Among 10 crystals of space group P-3m1 that contain chlorine, we search for one with a density of 3.62 g/cm³, within 0.03 g/cm³, calculating each candidate in turn with PBEsol in VASP 6.6.1. We already know the mean atomic mass for all candidates. Here are the values.

```
candidate	mean atomic mass (u)
K2AgCl3	48.74
Cs2ScAgCl6	63.13
Cs2RbCl3	76.27
Rb2ZnCoCl6	50.79
Y3Si2Cl	59.72
Cs2ScAuCl6	72.04
Rb2CuSbCl6	56.89
Cs2ScCuCl6	58.70
In2CuCl3	66.59
Rb2CuAsCl6	52.21
```

For crystals of space group P-3m1 that contain chlorine, earlier results link the two properties: where the mean atomic mass is higher, the density is mostly higher too. That pattern steers the search.

K2AgCl3 goes first, with a density of 3.09 g/cm³. The result falls short. The next candidate, Rb2CuSbCl6, has a higher mean atomic mass of 56.89 u and yields 3.49 g/cm³. A linear estimate from the last two results points to a mean atomic mass near 59.54 u. The closest candidate left is Y3Si2Cl, at 59.72 u, which yields 4.21 g/cm³. A straight line through the last two results puts the target at a mean atomic mass of about 57.40 u. Of the remaining candidates, Cs2ScCuCl6 comes nearest with 58.70 u, and it gives 3.63 g/cm³. This crystal fits the target, and the search finishes after four runs.